The band gap of crystals that contain gallium and the selection of a candidate

Calculations with PBE0@PBE in GPAW were made one candidate at a time to find which of 13 crystals that contain gallium had a band gap of 3.752 eV, with a tolerance of 0.070 eV. The atomic positions and cells had been relaxed with PBEsol before the present calculations were made. The values of the mean atomic mass, known in advance for each candidate, are collected below.

```
candidate	mean atomic mass (u)
Ga3AsP2 (P-4m2)	57.67
Al3Ga2InN6 (Cm)	34.94
Al2GaIn3P6 (P3m1)	54.50
Al2GaAs2P (Imm2)	50.75
AlGaIn2S6 (R3)	51.87
Y2GaN3 (Cm)	48.26
Ga5SbAs4 (Imm2)	77.01
Al2GaInN4 (I-4)	36.82
Al2GaIn3N6 (Cm)	46.02
Al2GaInS6 (P-3m1)	43.09
Al2GaSbAs2 (I-4m2)	65.88
AlGa7As5P3 (Cm)	61.41
Al5GaSb6 (Pm)	77.93
```

Previous results had indicated that, among crystals that contain gallium, a higher mean atomic mass usually meant a smaller band gap, and candidates were chosen with this in view.

The first candidate was Al2GaIn3P6, whose band gap came out at 2.318 eV. The result fell short of the target, and a candidate with a lower mean atomic mass was chosen, Al3Ga2InN6 at 34.94 u. This gave 3.792 eV. It was thus the crystal that had been looked for, with a result matching the target of 3.752 eV.